The question is which biaxial strain in the (001) plane brings the minimum direct gap of SiGe (zinc blende) to 2.615 eV, within 0.010 eV. Calculations with G0W0@PBE in VASP 6.6.1 answer it. The structures were relaxed beforehand with PBEsol. The available settings are -2.4, -1.6, -0.8 and 0 %. No others can be run.

First setting: 0 %. Result: 2.471 eV. The first setting lay at the edge of the range. The resulting value was too low. The search could only continue in one direction. It continued with −0.8 %. The value there is 2.545 eV. Fitting a straight line to the last two points puts the target at about −1.56 %. The run at −1.6 %, the nearest option, gives 2.610 eV. This is close enough to 2.615 eV. The search is complete.